### A wanted minimum direct gap among crystals that contain phosphorus: search notes

Aim: find which of 17 crystals that contain phosphorus reaches a minimum direct gap of 1.54 eV, give or take 0.20 eV. Method rSCAN, program VASP, one crystal at a time. The candidates with their known mean atomic mass:

| candidate | structure | mean atomic mass (u) |
|---|---|---|
| GaAlP2 | P3m1 | 39.66 |
| In3As2P | P3m1 | 87.55 |
| LiCdP | half-Heusler | 50.11 |
| K2AuP | Cmcm | 76.53 |
| Al3InP4 | R3m | 39.96 |
| Al5As2P3 | I-4m2 | 37.77 |
| Al3B2As3P2 | R3m | 38.93 |
| AlPO4 | P3_221 | 20.33 |
| Ag6SbPS6 | R3 | 70.88 |
| Al2GaInP4 | R3m | 45.30 |
| In2AsP | P-4m2 | 83.88 |
| GaIn3P4 | P-43m | 67.26 |
| BPO4 | I-4 | 17.63 |
| Ga3As2P | P3m1 | 65.00 |
| BaCaMg4P4 | P2/m | 39.85 |
| LiPF4 | P-43m | 18.98 |
| Ag6BiPS6 | R3 | 77.11 |

I go by a trend from earlier results for crystals that contain phosphorus: the ones with a higher mean atomic mass mostly have a smaller minimum direct gap. Run 1 is GaAlP2, giving 2.10 eV. Too high. I switch to a higher mean atomic mass, choosing Al2GaInP4 at 45.30 u: 1.67 eV. It matches 1.54 eV within the tolerance, so this is the crystal I wanted.